The share of Al replaced by Ga is adjusted until the mean nearest-neighbour distance of AlBN2 (P3m1) lies within 0.0007 Å of 1.6466 Å. Each run uses PBEsol as implemented in VASP 6.6.1. Only the settings 0, 33.3, 66.7 and 100 % are accessible in the calculations.

The search begins at 0 %, which gives 1.6413 Å. The first run was made at an extreme setting. Its result was too low. This left only the settings on one side as candidates. The next choice was 33.3 %, which gave 1.6445 Å. Following a straight line through the two latest results, the target should lie near 55 %. The run is made at 66.7 % and yields 1.6478 Å. The target of 1.6466 Å is not reached within the tolerance by any available setting. It lies between the results for 33.3 % and 66.7 %, which are neighbours in the range. The result for 66.7 % is nearer, at 1.6478 Å. A linear estimate puts the target at about 55 %.